This study seeks the volume per atom that brings the pressure of V (diamond) to 4.5 GPa, within 2.0 GPa, by means of PBE calculations with VASP. Runs could be performed exclusively at 10.17, 16.503, 18.753, 20.254 and 20.424 Å³, and no intermediate settings were considered.

At 20.424 Å³, the first result is -4.5 GPa. The current value is too low. As a smaller volume means a higher pressure, the appropriate next setting is 20.254 Å³, for which the calculation returned -3.8 GPa. A linear estimate based on the last two runs places the target near 18.24 Å³. The closest available setting is 18.753 Å³, which yields 0.4 GPa. From a linear estimate through the last two points, the target is expected near 17.29 Å³. We therefore run at 16.503 Å³, the closest available setting, and obtain 11.1 GPa. Although 16.503 Å³ and 18.753 Å³ are neighbouring settings whose results enclose the target of 4.5 GPa, both remain outside the tolerance. The search therefore ends without a match. The closest result, 0.4 GPa, belongs to 18.753 Å³, and interpolation suggests that the target would be reached at about 17.89 Å³.